Aim: find the biaxial strain in the (100) plane at which K2BaSnO4 (C2/m) has a band gap of 1.436 eV, within 0.010 eV. The runs use PBEsol in Quantum ESPRESSO. Worth bearing in mind that runs are limited to 0, +1.2, +2.4 and +3.6 %.

At 0 % the calculation returns 1.698 eV. As the opening run used the end-most setting and the result was too high, the search can only go one way from here. +1.2 % gave 1.610 eV. On a straight line through the last two results, the target would lie at about +3.6 %. The nearest setting to hand is +3.6 %. It gives 1.433 eV. That is within the tolerance of the target, so the search stops here after three runs.